The task is to find the strain along [100] under uniaxial stress at which HfTiN (Cmmm) has a volume per atom of 13.70 Å³, within 0.01 Å³. Each trial is an r2SCAN calculation in VASP 6.6.1. We are restricted to the settings -1.5, -1, -0.5 and 0 %, since runs are possible at these and at no others.

We begin at 0 % and obtain 13.79 Å³. It is known that stretching a crystal usually gives it more volume. With the present result too high, that points us towards -1 %, and the calculation there gives 13.70 Å³. This is within the tolerance, so the search stops here.